The aim here is to find the pressure at which the lattice parameter a of NbW (Cmmm) reaches 3.1715 Å, within 0.0020 Å. Calculations with PBEsol in GPAW 26.7.0 provide the answer. Because runs can only be performed at 0, 3, 6, 9 and 12 GPa, the question comes down to choosing among these settings.

The first run, at 0 GPa, gives 3.1961 Å.

So far the result is too high. Physics offers a guide here: pressure usually shortens the lattice parameters. Following that hint, the next run uses 6 GPa and yields 3.1716 Å.

This result is close enough to the target of 3.1715 Å, and the search stops.